Which of 15 point defects in crystals that contain scandium has a defect formation energy of 2.05 eV, within 0.40 eV? To answer this, the defect formation energy is calculated for one candidate at a time with PBEsol in VASP 6.6.1. Earlier calculations provide the outward shift of the neighbours of every candidate, as listed in the following table.

```
candidate	crystal structure	defect	mean outward shift of neighbours (Å)
Sc3C2F	P-3m1	Sc vacancy (6-fold site), cell of 23 atoms	0.08
LaSc2BiO6	R3	O vacancy (3-fold site), cell of 29 atoms	0.14
YSc2In2N5	R3m	Sc-on-In antisite (site 1 of 2), cell of 30 atoms	-0.04
MgSc2O4	spinel	Mg vacancy, cell of 27 atoms	0.18
ScN	rock salt	N vacancy, cell of 53 atoms	0.08
ScPd3	Cu3Au type	Pd vacancy, cell of 31 atoms	-0.03
Sc2Ni2SnTe	R3m	Sc vacancy (site 1 of 2), cell of 23 atoms	-0.02
Sc2Si2O7	C2/m	O vacancy (site 3 of 3), cell of 32 atoms	-0.21
ScZr2CN2	P3m1	N vacancy (next to 6 Zr), cell of 23 atoms	0.05
Sc3GaInN5	Cm	Sc vacancy (site 3 of 3), cell of 29 atoms	0.14
ScZnInO4	R3m	Sc vacancy, cell of 27 atoms	0.17
Sc2ZnSiO6	P2_1/c	Zn vacancy, cell of 39 atoms	0.05
Sc3Al2N5	R-3m	N vacancy (site 3 of 3), cell of 39 atoms	0.06
Sc2InBiN4	P4/mmm	Bi vacancy, cell of 31 atoms	0.05
Y2Sc3InN6	Cm	Y-on-Sc antisite (site 3 of 3), cell of 24 atoms	0.06
```

The choice is guided by earlier results for point defects in crystals that contain scandium: within that group, those with a larger outward shift of the neighbours mostly show a higher defect formation energy. Beginning with the Sc-on-In antisite in YSc2In2N5, the result is -4.14 eV. Since the result falls short of the target, the Sc vacancy in Sc3C2F is chosen next for its larger outward shift of the neighbours of 0.08 Å. Its value is 8.86 eV. Since the result exceeds the target, the Pd vacancy in ScPd3 is chosen next for its smaller outward shift of the neighbours of -0.03 Å. Its value is 1.96 eV. The search therefore ends here, after three runs, with this crystal as the answer.